The question here is at which biaxial strain in the (100) plane the density of MnFeNi3Pd3 (P-4m2) reaches 9.72 g/cm³, within 0.01 g/cm³. We answer it with PET-OMat-S calculations in UPET 0.3.1. Calculations are possible at -2.4, -1.6, -0.8 and 0 %, and at no other settings.

At 0 %, the first calculation comes out at 9.60 g/cm³. Running -1.6 % next gives 9.72 g/cm³. This setting was chosen because the value was too low and stretching a crystal usually lowers its density. That is close enough to 9.72 g/cm³, and the search ends after two runs.